Tuning the band gap of Mg2ZnO3 (P-3m1) by biaxial strain in the (0001) plane

Calculations with G0W0@PBE, run in VASP, were set up to find the biaxial strain in the (0001) plane at which the band gap of Mg2ZnO3 (P-3m1) reached 5.30 eV, give or take 0.02 eV. All crystal structures had been relaxed beforehand using LDA. Only a fixed set of settings was available for the simulations: -2, -1, 0, +1 and +2 %.

A first calculation at 0 % yielded 5.53 eV. Too high, and with only one point the direction was unknown. A second run at +1 % gave 5.40 eV.

Fitting a straight line to the last two runs gave an estimate of about +1.8 %. The closest available setting was +2 %, and it yielded 5.29 eV. That settled it. The result lay within the tolerance, and three runs had been enough.